Task: find the biaxial strain in the (0001) plane that brings the mean nearest-neighbour distance of VMoSe3S (P3m1) to 2.473 Å. The result may deviate by 0.001 Å. We compute with PBE+D3(BJ) in VASP. We can run the calculation at -2, -1, 0, +1 and +2 %, and at no other setting.

A run at 0 % comes first. It returns 2.457 Å. The value so far is too low. We know that stretching a crystal usually moves its atoms apart. The next setting is therefore +1 %. It gives 2.465 Å. The linear estimate from the last two runs is about +2.0 %. We run the nearest setting, +2 %. The result is 2.473 Å. The run at +2 % gives 2.473 Å, which meets the target. In total, three runs were made.

Each run described above appears once in the next table. The rows follow the order of the calculations.

```
strain (%)  mean nearest-neighbour distance (Å)
0                                         2.457
1                                         2.465
2                                         2.473
```